The aim is a crystal with a minimum direct gap of 7.08 eV, within 0.07 eV, chosen from 8 crystals with the antifluorite structure. Candidates are calculated one by one with GLLB-SC in GPAW. Before these calculations, the structures had been relaxed with another method, namely PBEsol.

The table below lists the mean atomic mass of each candidate, which is already known.

```
candidate  mean atomic mass (u)
Rb2O                      62.31
K2Te                      68.60
Rb2Se                     83.30
Na2Te                     57.86
Li2S                      15.31
Li2Te                     47.16
Li2Se                     30.95
Li2O                       9.96
```

I rely on a pattern seen earlier for crystals with the antifluorite structure: those with a higher mean atomic mass mostly show a smaller minimum direct gap.

My first choice is Li2O, with a result of 9.19 eV. That is too high, so I turn to a crystal with a higher mean atomic mass: Na2Te, at 57.86 u. It gives 4.55 eV. A linear estimate from the last two runs gives a mean atomic mass of about 31.74 u. The closest candidate still available is Li2Se, at 30.95 u, and it comes out at 5.86 eV. That is too low, so I turn to a crystal with a lower mean atomic mass: Li2S, at 15.31 u. It gives 7.04 eV. The result lies within the tolerance of the target, which makes this the crystal I wanted.